# Screening crystals of four elements by mean nearest-neighbour distance: a guide for beginners

In this example we have 12 crystals of four elements and want to find one whose mean nearest-neighbour distance is 2.6062 Å, within 0.0300 Å. The mean nearest-neighbour distance is calculated for one candidate at a time, using MACE-MPA-0 in MACE.

To guide the search, we use the mean atomic mass, which is already known for every candidate and is listed in the following table.

| candidate | structure | mean atomic mass (u) |
|---|---|---|
| Sr2VBiO6 | P4/mmm | 53 |
| LaTiSeO2 | P4/mmm | 60 |
| Sr2TiBiO6 | P4/mmm | 53 |
| NbCoAgRh | Pmmm | 91 |
| Zr2HfSiO8 | Amm2 | 43 |
| CaCdAsI | P-6m2 | 89 |
| AlGaBSb3 | C222_1 | 79 |
| Al4Ni3Cu3Ag2 | P3m1 | 58 |
| Ba2VRuO6 | P4/mmm | 52 |
| Zr2Ni2SiGe | Pmn2_1 | 67 |
| ZrHfNb2O8 | I-42m | 49 |
| Na4TiSnO6 | C2 | 30 |

We can let earlier results guide the search. Among crystals of four elements, those with a higher mean atomic mass have mostly also shown a larger mean nearest-neighbour distance. A first calculation for Zr2HfSiO8 gives 1.9320 Å. That falls short of the target, so we move to a higher mean atomic mass and calculate CaCdAsI (89 u). The result is 2.9400 Å. From a linear estimate based on the last two results, the target lies at a mean atomic mass of about 74 u. Among those left, AlGaBSb3 is nearest (79 u) and gives 2.4506 Å. This is where the search finishes, and it finishes without finding the crystal we wanted. From what we have learned so far, and following the rule behind the search, its mean atomic mass ought to fall between 79 u and 89 u. None of the remaining candidates has a mean atomic mass in that interval, so no further runs are needed. For reference, the best result came from AlGaBSb3, at 2.4506 Å.